The aim is to find the biaxial strain in the (001) plane at which the volume per atom of In4SbAs3 (Amm2) reaches 30.45 Å³, to within 0.07 Å³. Calculations with PET-OMat-S in UPET 0.3.1 are used for this. Runs can be performed only at -4.5, -3, -1.5 and 0 %.

Starting at 0 % gives 31.36 Å³.

So far the value is too high. It is known that stretching a crystal usually gives it more volume. Accordingly, −3 % is tried next and gives 30.47 Å³.

The result is close enough to the target, and no further runs are needed.